The formation energy of crystals that contain indium: a targeted search

This protocol describes a search through 14 crystals that contain indium for a formation energy of -1.0549 eV/atom, within 0.0700 eV/atom. The candidates are calculated one by one with CP2K 2026.2 at the LDA level.

Each candidate is listed below with its mean atomic mass, which is known in advance.

```json
[
  {"candidate": "Ga2InSb3", "structure": "I-4m2", "mean atomic mass (u)": 103.26},
  {"candidate": "Sc6GaInN8", "structure": "C2/m", "mean atomic mass (u)": 35.40},
  {"candidate": "InCu3O2", "structure": "Cmce", "mean atomic mass (u)": 56.24},
  {"candidate": "InAs", "structure": "wurtzite", "mean atomic mass (u)": 94.87},
  {"candidate": "GaIn2BiP2", "structure": "P3m1", "mean atomic mass (u)": 95.05},
  {"candidate": "InFeH2Se4", "structure": "Pm", "mean atomic mass (u)": 61.07},
  {"candidate": "Ga3In5", "structure": "C2/m", "mean atomic mass (u)": 97.91},
  {"candidate": "In4SbAs3", "structure": "P3m1", "mean atomic mass (u)": 100.73},
  {"candidate": "Al3InB2N6", "structure": "P1", "mean atomic mass (u)": 25.12},
  {"candidate": "KInCu2O4", "structure": "Amm2", "mean atomic mass (u)": 43.13},
  {"candidate": "InTlSe2", "structure": "I4/mcm", "mean atomic mass (u)": 119.29},
  {"candidate": "GaIn2Sb2As", "structure": "Pmn2_1", "mean atomic mass (u)": 102.97},
  {"candidate": "In6As5N", "structure": "P31m", "mean atomic mass (u)": 89.79},
  {"candidate": "Sc6AlInN8", "structure": "C2/m", "mean atomic mass (u)": 32.72}
]
```

To guide the choice, we rely on a trend seen in earlier results for crystals that contain indium: where the mean atomic mass is higher, the formation energy is mostly higher as well.

We start with In4SbAs3 and obtain a formation energy of -0.1577 eV/atom.

The result is above the target. We therefore choose a candidate with a lower mean atomic mass, namely InCu3O2 (56.24 u), and obtain -0.5083 eV/atom.

Since we are above the target, we move to a lower mean atomic mass. Al3InB2N6, at 25.12 u, gives -1.2183 eV/atom.

A straight line through the last two results puts the target at a mean atomic mass of about 32.28 u. Of the remaining candidates, Sc6AlInN8 (32.72 u) comes nearest. It gives -1.9487 eV/atom.

Sc6AlInN8 does not follow the rule of thumb: its result lies further from the target. This shows that the mean atomic mass is not all that matters. The search continues. We are below the target and go to a higher mean atomic mass: the calculation for KInCu2O4, with a mean atomic mass of 43.13 u, yields -1.0161 eV/atom.

The search is complete: this is the crystal we were after, found after five runs.